**Which share of S replaced by Se gives the target mean nearest-neighbour distance for WS2 (single layer)**

The question was at which share of S replaced by Se the mean nearest-neighbour distance of WS2 (single layer) reached 2.5195 Å, within 0.0050 Å. I answered it with calculations using GFN1-xTB in tblite. Only the settings 0, 12.5, 62.5, 87.5 and 100 % were available for runs, so I could not check anything in between.

The first run, at 62.5 %, gave 2.4826 Å. The value was below the target, but a single run gave no direction, so I tried 87.5 % as well. That gave 2.5090 Å. A linear estimate from the previous two points gave about 97 %. I ran the nearest available setting, 100 %, which gave 2.5229 Å. The result was within the tolerance, which ended the search after three runs.